# Matching a required density within a set of crystals of two elements

Calculations with PBE in VASP are used to find which of 9 crystals of two elements has a density of 6.166 g/cm³, within 0.100 g/cm³. They are made for one candidate at a time.

Before any calculation, we have the mean atomic mass of each candidate, as listed below.

| candidate | structure | mean atomic mass (u) |
|---|---|---|
| La2Ir | P6/mmm | 156.68 |
| SrCr | P4/mmm | 69.81 |
| Na2H5 | I4/mmm | 7.29 |
| BeTe | P4/mmm | 68.31 |
| Cs2Br3 | R-3c | 101.11 |
| LiS3 | Pm-3n | 25.78 |
| LaB | CsCl type | 74.86 |
| Al4C3 | R-3m | 20.57 |
| CsSm3 | P6_3/mmc | 146.00 |

In earlier results for crystals of two elements, the crystals whose mean atomic mass is higher mostly have a density that is higher. This trend guides the choice.

First we calculate BeTe, which gives 3.570 g/cm³.

The value falls short, so we pick CsSm3, whose mean atomic mass is higher at 146.00 u. It yields 6.224 g/cm³.

The result meets the target of 6.166 g/cm³ within the tolerance, and this crystal is the one sought.